# Searching crystals that contain germanium for a given band gap

Here is the search for a band gap of 2.1 eV, within 0.2 eV, among 11 crystals that contain germanium. Each candidate was calculated in turn with r2SCAN0 in VASP 6.6.1. Relaxation of the structures was done earlier, with PBEsol. The table gives the mean atomic mass, known beforehand, for each candidate.

<table>
<tr><th>candidate</th><th>structure</th><th>mean atomic mass (u)</th></tr>
<tr><td>HfZnGeSnO6</td><td>R3</td><td>53.1</td></tr>
<tr><td>SiGeO4</td><td>I4_1md</td><td>27.5</td></tr>
<tr><td>Hf2GeO6</td><td>C2</td><td>58.4</td></tr>
<tr><td>Sc2GeTe2Se2</td><td>Imm2</td><td>82.2</td></tr>
<tr><td>Si3GeO8</td><td>Immm</td><td>23.7</td></tr>
<tr><td>ZrGe3O8</td><td>C222</td><td>36.4</td></tr>
<tr><td>MgCdGe2O6</td><td>R3</td><td>37.8</td></tr>
<tr><td>TiSi2GeN4O2</td><td>P1</td><td>26.5</td></tr>
<tr><td>Ge2SnC3</td><td>P3m1</td><td>50.0</td></tr>
<tr><td>BaAlGeH</td><td>P3m1</td><td>59.5</td></tr>
<tr><td>GeO2</td><td>P4_2/mnm</td><td>34.9</td></tr>
</table>

For crystals that contain germanium, previous results suggest that the mean atomic mass and the band gap mostly move in opposite directions. Candidates with a higher mean atomic mass should therefore have a smaller band gap, and I chose on that basis. MgCdGe2O6 came first and gave 5.5 eV. That is too high, so the next candidate needed a higher mean atomic mass: BaAlGeH, with 59.5 u. It gave 2.0 eV. This one fits, and the search ended after two runs.